Out of 11 crystals that contain bismuth, which one has an effective electron mass of 0.79 mₑ (within 0.03 mₑ)? To find out, we calculated the effective electron mass for the candidates one after the other, using PBEsol in VASP.

Here are the band gaps of all the candidates, as found in earlier calculations.

```
candidate          structure  band gap (eV)
SrTaPbBiO6                Cm          1.946
Ta2AgBiO7             P4/mmm          1.625
Cs3Bi                  Fm-3m          0.377
AgBiTeCl2               Cmcm          1.723
Bi2SeO2               I4/mmm          0.439
AlBiO3      cubic perovskite          1.527
Li3Bi                  Fm-3m          0.403
Bi3SbTe3S3                Cm          0.623
CaBiO3                P2_1/c          0.655
LuIn2BiO6              P-3m1          1.174
BiSbSe3                   C2          0.323
```

Our choice was guided by earlier results for crystals that contain bismuth, where those with a larger band gap mostly also have a larger effective electron mass.

First we calculated Li3Bi: 0.35 mₑ. The result is too low. AlBiO3, with a band gap of 1.527 eV, is a candidate with a larger band gap, and it gives 0.19 mₑ. With AlBiO3 the value moved the wrong way, even though the rule of thumb said otherwise. The band gap alone does not settle it, so we went on. Since the value is too low, I move to SrTaPbBiO6, whose band gap is larger at 1.946 eV. The result is 0.80 mₑ. That does it. SrTaPbBiO6 comes out at 0.80 mₑ, and we reached the target of 0.79 mₑ in three runs.